Finding the strain along [100] under uniaxial stress that gives Li2ClF (P4/mmm) a chosen mean nearest-neighbour distance

The aim here is to find the strain along [100] under uniaxial stress at which the mean nearest-neighbour distance of Li2ClF (P4/mmm) reaches 2.2802 Å, to within 0.0010 Å. This was done with calculations using PBE+D3(BJ) in CP2K 2026.2. For this part of the report, the only settings that could be modelled were -1.5, 0, +1.5 and +3 %.

I started at 0 %, which gives 2.2875 Å. Since this is too high and a single run gives no direction, a second run followed at +1.5 %, giving 2.2796 Å. This is close enough to 2.2802 Å to meet the tolerance, and so the search ended.